**Search over pressure for a chosen band gap of ScGaIn2O6 (P-6m2)**

This entry records a search over pressure for ScGaIn2O6 (P-6m2). The target is a band gap of 1.904 eV, within 0.010 eV, and each run is a PBE calculation in VASP 6.6.1. The available runs cover 0, 2, 4, 6 and 8 GPa and nothing in between.

At 4 GPa the result is 1.836 eV. Since the result is too low and one point gives no direction, I add a run at 0 GPa. It gives 1.681 eV. Drawing a straight line through the last two results puts the target at about 5.8 GPa. At 6 GPa, the nearest setting I can use, the result is 1.909 eV. This lies close enough to the target of 1.904 eV, and I stopped after three runs.

The table below gives every run, in the order in which I ran them.

| pressure (GPa) | band gap (eV) |
|---|---|
| 4 | 1.836 |
| 0 | 1.681 |
| 6 | 1.909 |